## Screening crystals that contain indium by band gap

The question is which of 11 crystals that contain indium has a band gap of 0.874 eV, within 0.060 eV. I calculated the band gap one candidate at a time with LDA in SIESTA 5.4.2. The structures were relaxed beforehand with PBE, not with the method used for these values. The table below gives the known mean atomic mass of each candidate.

| candidate | structure | mean atomic mass (u) |
|---|---|---|
| AlInCu2Se4 | P-3m1 | 73.1 |
| InAs | wurtzite | 94.9 |
| AlIn2Sb3 | I-4m2 | 103.7 |
| InAlN2 | I-42d | 42.5 |
| Al2GaInO6 | Cm | 33.5 |
| AlIn5N6 | Cm | 57.1 |
| AlInAsP | R3m | 61.9 |
| In2GeTe2S2 | I-4m2 | 88.8 |
| AlGa3InN5 | Cm | 42.1 |
| AlInS3 | R3c | 47.6 |
| In3As2P | P3m1 | 87.5 |

For crystals that contain indium, earlier results show that those with a higher mean atomic mass mostly have a smaller band gap, so I used that to guide the choice.

The first candidate is AlInAsP, and its band gap comes out as 1.007 eV. With the value too high, the next candidate is In3As2P, with a higher mean atomic mass (87.5 u). It yields 0.000 eV. A straight line through the last two results puts the target at a mean atomic mass of about 65.3 u. Of the candidates left, AlInCu2Se4 comes nearest with 73.1 u, and it gives 0.433 eV. Short answer: I didn't find one. Based on the results so far and the rule behind the search, the crystal should have a mean atomic mass between 61.9 u and 73.1 u, and I have no untried candidate in that range. For reference, the closest was AlInAsP with 1.007 eV.